## Selecting from crystals that contain tantalum on the basis of formation energy

Using UPET at the PET-OMat-S level, we calculate the formation energy of 12 crystals that contain tantalum one at a time until a value of -0.640 eV/atom, within 0.040 eV/atom, is found. Previously computed values of the mean nearest-neighbour distance are collected for all candidates in the following table.

| candidate | structure | mean nearest-neighbour distance (Å) |
|---|---|---|
| Li2TaSbS6 | R3 | 2.431 |
| HfTa2Nb2N5 | R3m | 2.212 |
| Ti4TaC5 | R-3m | 2.178 |
| TaW2Mo | Ama2 | 2.634 |
| TaPd3 | I4/mmm | 2.778 |
| Ta4PtSnC4 | P3m1 | 2.153 |
| Ta2Co9Mo | R-3m | 2.492 |
| Ta3P2C | R32 | 2.434 |
| TaNbSb2 | Cm | 2.804 |
| Ti3Ta2Cu5 | P3m1 | 2.659 |
| TiTaCo2Ru2 | Imm2 | 2.569 |
| HfTaNb2C4 | R3m | 2.252 |

Among crystals that contain tantalum, previous calculations show that a larger mean nearest-neighbour distance generally accompanies a higher formation energy. The selection is informed by this correlation.

1. HfTaNb2C4 is calculated first and gives -0.695 eV/atom.
2. With the value too low, a larger mean nearest-neighbour distance is sought, and Li2TaSbS6 (2.431 Å) is selected. It returns -0.651 eV/atom.

This crystal therefore meets the criterion of -0.640 eV/atom, and the search concludes after two runs.